The question was at which pressure the volume per atom of SiC (wurtzite) reached 9.773 Å³, within 0.030 Å³. We answered it with MEAM calculations in LAMMPS 22 Jul 2025. Runs were possible only at 0, 5, 10 and 15 GPa.

The search began at 0 GPa, which gave 10.349 Å³. The current value was too high. The next step followed from the fact that pressure lowers the volume per atom. We chose 10 GPa. It gave 9.941 Å³. Fitting a straight line to the last two points gave about 14.1 GPa. At 15 GPa, the nearest available setting, the value was 9.764 Å³. The target was 9.773 Å³, and this result fell within the tolerance. The search ended.